The biaxial strain in the (0001) plane required for a chosen volume per atom in AlGa2InO6 (R3)

Our task is to locate the biaxial strain in the (0001) plane that brings the volume per atom of AlGa2InO6 (R3) to 10.21 Å³, within 0.01 Å³, by means of WC calculations in SIESTA. Calculations are available only at the following settings: -1.5, -1, -0.5 and 0 %.

The first run, at -1 %, gives 10.08 Å³. We know from physics that stretching a crystal usually gives it more volume. With the present value too low, the appropriate next setting is -0.5 %, and the calculation there gives 10.14 Å³. A linear estimate from the last two results places the target near +0.08 %. We therefore run at 0 %, the nearest setting available, and obtain 10.20 Å³. This value is close enough to 10.21 Å³, and the search is complete after three runs.